For Bi2Te3 (single layer), we search for the biaxial strain in its plane at which the band gap equals 1.040 eV within 0.009 eV. All runs use PBEsol in VASP. The set of possible settings consists of -1, -0.5, 0, +0.5 and +1 % and nothing in between.

We start at -0.5 % and obtain 1.002 eV.

The result lies below the target. To find the direction, we run at +0.5 %, which yields 0.900 eV.

Through the last two results, a straight line hits the target near -0.87 %. At -1 %, the nearest setting we can use, we get 1.037 eV.

The result meets the target 1.040 eV within the tolerance, and we stop here after three runs.